At which pressure does the volume per atom of Sc2TaVAl2As2 (Pm) reach 16.0 Å³, to within 0.1 Å³? Calculations with PBEsol in VASP can answer that. Runs are possible at 0, 1.5, 3 and 6 GPa, and at no other settings.

Starting at 1.5 GPa, the calculation gives 16.5 Å³. The result so far is too high, and physics points the way: pressure lowers the volume per atom. Moving accordingly to 3 GPa gives 16.3 Å³.

By a linear estimate from the last two runs, the target lies near 5.3 GPa. The run at 6 GPa, the nearest setting available, gives 15.9 Å³. This lands close enough to the target of 16.0 Å³, and the search stops there.